The task is to find the share of F replaced by Cl at which the density of LiF (rock salt) reaches 2.11 g/cm³, to within 0.01 g/cm³. Calculations with r2SCAN in the unnamed code are used to answer it. Runs are limited to 0, 25, 50, 75 and 100 %, and no intermediate settings are available.

We began at 50 %, which gives 2.21 g/cm³. That is too high. To establish the direction, a second run at 25 % was made, giving 2.36 g/cm³.

A straight line through the last two runs reaches the target at about 67 %. The nearest available setting is 75 %, which gives 2.13 g/cm³. That was in the right direction but short of the target. Going further, to 100 %, gives 2.11 g/cm³. The value falls within tolerance, which concludes the search after four runs.